The aim is to find, among 11 crystals of three elements, one with a minimum direct gap of 0.68 eV to within 0.10 eV. Candidates are calculated one after another using PBEsol in ABINIT.

Known from earlier calculations, the formation energy of the candidates is as follows.

| candidate | structure | formation energy (eV/atom) |
|---|---|---|
| Si2SnO6 | C2 | -2.333 |
| Sc2GaN3 | I4/mmm | -1.424 |
| Ga3AsP2 | P3m1 | -0.367 |
| YGaN2 | P-4m2 | -0.909 |
| YTaO4 | I4_1/a | -3.348 |
| ZnBeSe2 | R3m | -0.694 |
| TiSiO4 | I-4 | -2.946 |
| In2PbO4 | Ama2 | -1.283 |
| Li2HgI4 | I-4 | -1.002 |
| B3SbO6 | C2 | -2.193 |
| Al5Sb3As2 | I-4m2 | -0.218 |

Earlier results for crystals of three elements show that those with a higher formation energy mostly have a smaller minimum direct gap, and this guides the choice.

The first candidate is Li2HgI4, with a calculated minimum direct gap of 2.05 eV.

This is too high, so a crystal with a higher formation energy comes next: Al5Sb3As2, whose formation energy is -0.218 eV/atom. It gives 0.72 eV.

Since its value falls within the tolerance, this crystal is the one sought.